### Tuning the density of Si2GeSn (P3m1) by pressure

At which pressure does the density of Si2GeSn (P3m1) reach 4.23 g/cm³, within 0.01 g/cm³? This was determined by PBE calculations in CP2K. Only the following settings can be computed: 0, 1, 2 and 4 GPa.

A first calculation at 1 GPa gives a value of 4.17 g/cm³.

The result up to this point is too low. Given that pressure raises the density, the setting 2 GPa is taken next, and it gives 4.23 g/cm³. The tolerance is satisfied with this run, which concludes the search after two runs.